### Finding a suitable transverse speed of sound among crystals of space group P6_3/mmc that contain nitrogen

Among 10 crystals of space group P6_3/mmc that contain nitrogen, we search for one whose transverse speed of sound equals 3.310 km/s to within 0.070 km/s. Each candidate is calculated in turn with PBEsol in the unnamed plane-wave code.

The known mean atomic mass of each candidate is shown below.

| candidate | mean atomic mass (u) |
|---|---|
| ScTi2N | 38.67 |
| Ti3GaN2 | 40.22 |
| Ti3InN2 | 47.74 |
| MoN | 54.98 |
| ZnMoN2 | 47.34 |
| Hf2AlN | 99.49 |
| TaMoN2 | 76.23 |
| Ti3AlN2 | 33.10 |
| SrCuN | 55.06 |
| Zr2TiN | 61.08 |

Within crystals of space group P6_3/mmc that contain nitrogen, earlier results link a higher mean atomic mass to a lower transverse speed of sound in most cases, which offers a guide for the search. Starting with MoN, we obtain a transverse speed of sound of 5.001 km/s. Since the value is too high, we move to a crystal with a higher mean atomic mass, namely Hf2AlN at 99.49 u. Its result is 3.276 km/s. This crystal is therefore the one being looked for, and the search stops.